On the biaxial strain in the (111) plane required for a given Fermi velocity of InTe (rock salt)

This problem asks for the biaxial strain in the (111) plane that brings the Fermi velocity of InTe (rock salt) to 10.237 ×10⁵ m/s, within 0.002 ×10⁵ m/s. Each run is a PW91 calculation in FLEUR. Before these calculations, the structures were relaxed with PBEsol. A run may be performed at each of the settings -3, -2, -1 and 0 %, but at no other setting.

The first run, at -1 %, gives 10.200 ×10⁵ m/s.

The value is too low, but the direction in which to move is not yet known. A second run is therefore made at 0 %, giving 10.086 ×10⁵ m/s.

Since the last step went the wrong way, -2 %, on the opposite side, is tried next. The result is 10.238 ×10⁵ m/s.

This is within the tolerance, and the search ends here.

If interpolated between the runs, the setting for exactly 10.237 ×10⁵ m/s is about -1.97 %.

For reference, all runs are collected in the following table in the sequence in which they were made.

| strain (%) | mean Fermi velocity (×10⁵ m/s) |
|---|---|
| -1 | 10.200 |
| 0 | 10.086 |
| -2 | 10.238 |